Here the goal is a density of 7.55 g/cm³, to within 0.30 g/cm³, among 11 crystals of space group P6/mmm. I did the calculations one by one with PBEsol in the unnamed plane-wave code.

Here are the candidates with their known mean atomic mass:

<table>
<tr><th>candidate</th><th>mean atomic mass (u)</th></tr>
<tr><td>FeGe</td><td>64</td></tr>
<tr><td>Mg</td><td>24</td></tr>
<tr><td>Cs3P</td><td>107</td></tr>
<tr><td>Sr</td><td>88</td></tr>
<tr><td>ScB2</td><td>22</td></tr>
<tr><td>I</td><td>127</td></tr>
<tr><td>CoSn</td><td>89</td></tr>
<tr><td>Ru</td><td>101</td></tr>
<tr><td>CoSi</td><td>44</td></tr>
<tr><td>S</td><td>32</td></tr>
<tr><td>Na</td><td>23</td></tr>
</table>

Earlier results for crystals of space group P6/mmm suggest that the density is mostly higher when the mean atomic mass is higher. That guided my choice.

For CoSi, my first candidate, the density is 5.92 g/cm³. That is too low. The next candidate has a higher mean atomic mass. It is FeGe, at 64 u, and it gives 7.74 g/cm³. That matches 7.55 g/cm³, so this is the crystal I was after, found in two runs.